The elastic constant C33 of crystals that contain oxygen: locating a chosen value

Among 14 crystals that contain oxygen, the aim is to find one with an elastic constant C33 of 379.54 GPa, within 10.00 GPa, by calculating the elastic constant C33 with MACE-MPA-0 in MACE 0.3.16 for one candidate after another.

The table below summarises the volume per atom of the candidates, known from earlier calculations.

| candidate | volume per atom (Å³) |
|---|---|
| Li2TaAsO6 (P4/m) | 10.63 |
| FeBiSO2 (P4mm) | 16.79 |
| BaSn2PbO6 (P4/mmm) | 14.33 |
| TiNbPb2O6 (P4mm) | 13.81 |
| Y2GaInO6 (P-6m2) | 13.73 |
| KLuSn2O6 (P4/mmm) | 13.30 |
| LuInO3 (P3m1) | 12.78 |
| Sc2AlInO6 (P-6m2) | 12.06 |
| TiO2 (P4_2/mnm) | 10.68 |
| TiO2 (rutile) | 10.68 |
| LaLuScAlO6 (R3) | 12.94 |
| Ca2MgP2O8 (R-3m) | 11.37 |
| Mg2Zn5O7 (R3m) | 12.36 |
| AlIn3O6 (R3) | 11.90 |

Since earlier results for crystals that contain oxygen show a larger volume per atom mostly going with a lower elastic constant C33, the candidates are chosen accordingly.

The first candidate is LaLuScAlO6, and its elastic constant C33 comes out as 168.64 GPa. That is too low, so a crystal with a smaller volume per atom comes next: Li2TaAsO6, whose volume per atom is 10.63 Å³. It gives 381.28 GPa. The crystal thus meets the target within the tolerance, and the search ended.